Here the question is which crystal among 17 crystals of space group P2/c reaches a density of 6.376 g/cm³, within 0.100 g/cm³. We calculate the density candidate by candidate with r2SCAN in VASP.

We can use the mean atomic mass, which is already known for all candidates, and which the table below lists.

| candidate | mean atomic mass (u) |
|---|---|
| ZnTeO4 | 42.8 |
| AlAgW2O8 | 52.5 |
| Sc3InN4 | 38.2 |
| TaBi2AsO8 | 66.8 |
| Na3BiO4 | 42.7 |
| NiWO4 | 51.1 |
| TiVSi4 | 35.2 |
| AlAgMo2O8 | 37.9 |
| ZnOsO4 | 53.3 |
| YNbO4 | 41.0 |
| VGaO4 | 30.8 |
| TiMoGe4 | 72.4 |
| TaVBi2O8 | 64.8 |
| SiGeO4 | 27.5 |
| LaNbO4 | 49.3 |
| ScTaO4 | 48.3 |
| ZnWO4 | 52.2 |

For crystals of space group P2/c, earlier results suggest that a higher mean atomic mass mostly goes with a higher density. This trend helps us decide which candidate to try next. The first candidate is ZnOsO4, and the calculation gives 8.140 g/cm³. Too high. A crystal with a lower mean atomic mass should bring us closer, so we try TiVSi4 with 35.2 u, which gives 4.422 g/cm³. From the last two results, a linear estimate gives a mean atomic mass of roughly 44.7 u. Among the candidates left, ZnTeO4 is nearest with 42.8 u. The result is 6.375 g/cm³. That makes this crystal the one sought, and no further candidates need to be checked.